Pressure as a control on the longitudinal speed of sound of Ti (P6/mmm)

We want the longitudinal speed of sound of Ti (P6/mmm) at 6.31 km/s, within 0.03 km/s. Calculations with PET-OMAD-S in UPET tell us which pressure achieves this. We treat the settings as a discrete list: 0, 3, 6 and 12 GPa. A run at any value outside this list is not possible.

At 0 GPa, our first run yields 5.94 km/s. Our first choice is the setting at one end of the range, and the result is too low. Only one side is left to search. We continue with 6 GPa, which gives 6.41 km/s. The runs at 0 GPa and 6 GPa lie on either side of the target. We therefore calculate at 3 GPa and find 6.30 km/s. The result matches 6.31 km/s within the tolerance, which ends the search. Exactly 6.31 km/s corresponds, by interpolation between the runs, to about 3.27 GPa.

We now collect the runs above in one table, keeping the order in which they ran.

```json
[
  {"pressure (GPa)": 0, "longitudinal speed of sound (km/s)": 5.94},
  {"pressure (GPa)": 6, "longitudinal speed of sound (km/s)": 6.41},
  {"pressure (GPa)": 3, "longitudinal speed of sound (km/s)": 6.30}
]
```